The search is for a crystal among 11 crystals of two elements whose minimum direct gap is 2.00 eV within 0.20 eV. Calculations with LDA in VASP 6.6.1 are done for one candidate at a time. Prior to these calculations, the geometries were relaxed using another method, HSE06+D3.

Already known for each candidate is the mean atomic mass, as listed here:

```
candidate  structure  mean atomic mass (u)
CF4             C2/c                  17.6
Te2C            Pnma                  89.1
BiSe2           C2/m                 122.3
HgCl2           Pnma                  90.5
InS             R-3m                  73.4
Al2Se5          C2/m                  64.1
GeI3             R-3                 113.3
CO2             Pnma                  14.7
Se2C            Pnma                  56.7
Bi2Te3          R-3m                 160.2
CO2             Pbcn                  14.7
```

Among crystals of two elements, minimum direct gap mostly falls as mean atomic mass rises according to earlier results. This trend was used to pick the next candidate. For CF4, taken as the first candidate, 9.11 eV is obtained. This is too high, so a crystal with a higher mean atomic mass is taken next: BiSe2, with a mean atomic mass of 122.3 u. It gives 0.66 eV. The linear estimate based on the last two points gives a mean atomic mass of about 105.7 u. Among the candidates not yet calculated, GeI3 is closest at 113.3 u. It gives 1.93 eV. With the target of 2.00 eV matched within tolerance, the search ends at this crystal after three runs.